This entry searches for the biaxial strain in the (001) plane at which BaSrZr2O6 (P4/mmm) has a density of 5.95 g/cm³, within 0.01 g/cm³. All runs use PBEsol in Quantum ESPRESSO. Runs are available only at -1.5, -0.75, 0, +0.75 and +1.5 %.

The first run is at 0 %. It gives 5.82 g/cm³. The value so far is too low. Since stretching a crystal usually lowers its density, the next setting is -1.5 %. It gives 5.95 g/cm³. That is close enough to 5.95 g/cm³. Search done after two runs.